Which of the 10 elemental crystals reaches a Debye temperature of 450 K, within 10 K? We answer this by calculating candidates one at a time with PET-OMat-S in UPET.

Previous calculations supply the volume per atom of each candidate. They are summarised in the following table.

```json
[
  {"candidate": "Mo", "structure": "bcc", "volume per atom (Å³)": 15.79},
  {"candidate": "Y", "structure": "P6_3/mmc", "volume per atom (Å³)": 32.33},
  {"candidate": "Sn", "structure": "I4/mmm", "volume per atom (Å³)": 27.77},
  {"candidate": "Co", "structure": "hcp", "volume per atom (Å³)": 10.79},
  {"candidate": "Pd", "structure": "fcc", "volume per atom (Å³)": 15.33},
  {"candidate": "K", "structure": "bcc", "volume per atom (Å³)": 72.87},
  {"candidate": "Te", "structure": "P3_121", "volume per atom (Å³)": 35.18},
  {"candidate": "Si", "structure": "Cmcm", "volume per atom (Å³)": 22.01},
  {"candidate": "Ni", "structure": "Fd-3m", "volume per atom (Å³)": 11.33},
  {"candidate": "Zr", "structure": "hcp", "volume per atom (Å³)": 23.40}
]
```

Among elemental crystals, a larger volume per atom has mostly gone together with a lower Debye temperature in earlier results. That trend helps decide which candidate to try next. The search begins with Sn, with a Debye temperature of 114 K. The target lies higher, so we went to a crystal with a smaller volume per atom: Co, at 10.79 Å³, which gives 479 K. The last two results define a straight line that reaches the target at a volume per atom of about 12.14 Å³. Among those left, Ni is closest (11.33 Å³), and its result is 446 K. This is within the tolerance, so this crystal is the one sought.